What biaxial strain in the (001) plane puts the volume per atom of Sr2HfTiO6 (P4/mmm) at 12.6 Å³? Within 0.1 Å³ is good enough. We try settings one by one with PBEsol in Quantum ESPRESSO. We can't pick any setting we like. We can run at -1.5, 0, +1.5 and +3 %, and only there.

First run: 0 %. Result: 12.8 Å³.

The last value was too high. We know stretching a crystal usually gives it more volume. That tells us the side to search. −1.5 % is next, and it gives 12.5 Å³.

That is close enough to 12.6 Å³. The search is done after two runs.

If we interpolate between the runs, we'd hit exactly 12.6 Å³ at about −1.00 %.